### Which of the crystals that contain phosphorus has the band gap we want

The goal is to find, among 15 crystals that contain phosphorus, one with a band gap of 7.579 eV to within 0.200 eV. We compute the band gap candidate by candidate, using PBE0@PBE in GPAW. Just so it's clear where the structures come from, they had been relaxed with PBE beforehand, not with the method used for these values. For every candidate, we already know the mean atomic mass, listed here:

| candidate | mean atomic mass (u) |
|---|---|
| ZnP2O6 (C2/c) | 24.8 |
| AlGa2P3 (Cmc2_1) | 43.2 |
| Al2Ga4AsP2N3 (C2) | 42.6 |
| GaAlP2 (Pmc2_1) | 39.7 |
| Cs3GaP2 (C2/c) | 88.4 |
| Al2AsP (P-4m2) | 40.0 |
| AlInP2 (R3m) | 50.9 |
| Ga3InP4 (Cm) | 56.0 |
| Al2SbP (P-4m2) | 51.7 |
| K2Ca2AsP (P4mm) | 44.0 |
| GaInAsP (Pmm2) | 72.6 |
| Sn3PO4F3 (R3) | 46.2 |
| RuP4 (P-1) | 45.0 |
| GaAlP2 (Cm) | 39.7 |
| Na3PSe4 (P-42_1c) | 52.0 |

So for crystals that contain phosphorus, earlier results say the mean atomic mass and the band gap mostly move in opposite directions. A higher mean atomic mass tends to mean a smaller band gap, and we pick on that basis. Starting with RuP4, we get a band gap of 2.550 eV. The result lies below the target. The next candidate therefore has a lower mean atomic mass, namely ZnP2O6 at 24.8 u, and gives 7.471 eV. That matches 7.579 eV, so the search ends here after two runs.